Which of the crystals that contain selenium has the wanted elastic constant C11?

The goal here is to find, among 8 crystals that contain selenium, a crystal with an elastic constant C11 of 66.9 GPa, within 3.0 GPa. Each candidate is calculated separately with rVV10 in the unnamed plane-wave code. The table below collects the volume per atom of the candidates, taken from earlier calculations.

```
candidate    structure  volume per atom (Å³)
ZnCoSe2          P-4m2                21.681
Al2TeSe            R3m                28.771
In2TeSe            R3m                33.732
Zr4Te3Se3S2       P3m1                27.237
Ga2TeSe            R3m                28.516
ZnSiSe3            R-3                22.460
W3MoSe8          P-6m2                21.363
In2SeS             R3m                28.893
```

We can narrow the search with a trend seen in earlier results for crystals that contain selenium: those with a larger volume per atom mostly have a lower elastic constant C11.

The first candidate is In2TeSe, with an elastic constant C11 of 54.1 GPa.

The value falls short of the target, so we go to a smaller volume per atom. For In2SeS (volume per atom 28.893 Å³), the result is 65.9 GPa.

The search ends here, as this crystal matches what we were looking for.